The task is to find the biaxial strain in the (0001) plane at which InTe (P-6m2) has an in-plane stress of -0.48 GPa, to within 0.09 GPa. Calculations with PBE+D3(BJ), performed in GPAW, provide the answer. Only the settings -1.5, -0.75, +0.75 and +1.5 % can be used in the calculations.

The first run, at +1.5 %, gives 0.73 GPa. Because the current value is too high and more stretching needs more tensile stress, the setting is moved accordingly. The run at -0.75 % gives -0.48 GPa. This result lies within the tolerance of the target, and the search ends here.